**Search over share of Te replaced by Se for a target formation energy in ZnCu2GeTe4 (I-4)**

Search log for ZnCu2GeTe4 (I-4): which share of Te replaced by Se gives a formation energy of -0.19 eV/atom, with a tolerance of 0.01 eV/atom? Each point is a PBEsol calculation in GPAW. We can run at 0, 25, 50, 75 and 100 %, with nothing in between.

Starting point 100 % yields -0.34 eV/atom. Since the opening run already used the extreme setting and fell short, the search can only move one way from here. Running 50 % next: -0.24 eV/atom. From the last two runs, a linear estimate gives roughly 25 %. The closest setting that can be run is 25 %, and it yields -0.19 eV/atom. Close enough to -0.19 eV/atom. Done after three runs.